We want to find the thickness of a film with (100) faces that brings the minimum direct gap of ZnHgSe2 (Pna2_1) to 1.74 eV, give or take 0.03 eV, using HLE16 in VASP. All calculations start from structures relaxed earlier with HSE06. Runs can be done at 3.6, 7.2, 10.7 and 14.3 Å, but not at any setting in between or beyond.

Our starting point is 3.6 Å, which gives 2.17 eV.

The first run used the setting at one end of the range, and its value came out too high. That leaves only settings on one side, so the next run uses 10.7 Å. It gives 1.72 eV. This lies within the tolerance, and we stop here after two runs.